Which of 12 crystals of four elements has an effective electron mass of 0.14 mₑ, within 0.02 mₑ? The effective electron mass is calculated with SCAN in VASP, one candidate at a time. The crystal structures were relaxed beforehand with r2SCAN, a different method from the one used for the values here.

Values of the minimum direct gap for all candidates, known from earlier calculations, are given here.

<table>
<tr><th>candidate</th><th>minimum direct gap (eV)</th></tr>
<tr><td>Zn2Cd3HgS6 (Cm)</td><td>1.26</td></tr>
<tr><td>HfZn4SnO8 (P2/m)</td><td>2.20</td></tr>
<tr><td>AlGa2SbAs2 (Cm)</td><td>0.74</td></tr>
<tr><td>NaHSO4 (P2_1/c)</td><td>6.44</td></tr>
<tr><td>NaCuH2S2 (Pm)</td><td>1.91</td></tr>
<tr><td>Mg7Te5SeS (Cm)</td><td>2.66</td></tr>
<tr><td>LaMgAlO4 (Aem2)</td><td>3.17</td></tr>
<tr><td>ZrSiGe2O6 (Amm2)</td><td>3.48</td></tr>
<tr><td>Ca2ZrHfO6 (P4/mmm)</td><td>4.34</td></tr>
<tr><td>Sc3Ti2N3O4 (I-4m2)</td><td>0.84</td></tr>
<tr><td>AlIn2As2P (Imm2)</td><td>0.89</td></tr>
<tr><td>ZnCd3Te3Se (R3m)</td><td>0.68</td></tr>
</table>

Within crystals of four elements, the effective electron mass has mostly been larger where the minimum direct gap is larger, according to earlier results. This rule, limited to crystals of four elements, steers the choice of candidates.

The first calculation, for Mg7Te5SeS, gives an effective electron mass of 0.22 mₑ. Because this is too high, we try NaCuH2S2, which has a smaller minimum direct gap (1.91 eV), and obtain 0.35 mₑ. Contrary to the rule of thumb, NaCuH2S2 takes the value further from the target. Clearly the minimum direct gap is not the only factor, and we go on. Since the result lies above the target, we turn to a crystal with a smaller minimum direct gap. This is ZnCd3Te3Se, at 0.68 eV, and it gives 0.08 mₑ. A linear estimate through the last two results gives a minimum direct gap of about 0.95 eV. Next is AlIn2As2P, with 0.89 eV, the closest among the remaining candidates. The result is 0.07 mₑ. This is a step in the wrong direction. For AlIn2As2P the minimum direct gap did not predict the result well, which shows that other factors matter too. The search goes on. Since the result lies below the target, we turn to a crystal with a larger minimum direct gap. This is Zn2Cd3HgS6, at 1.26 eV, and it gives 0.14 mₑ. This crystal is the one that was looked for, so the search ends here.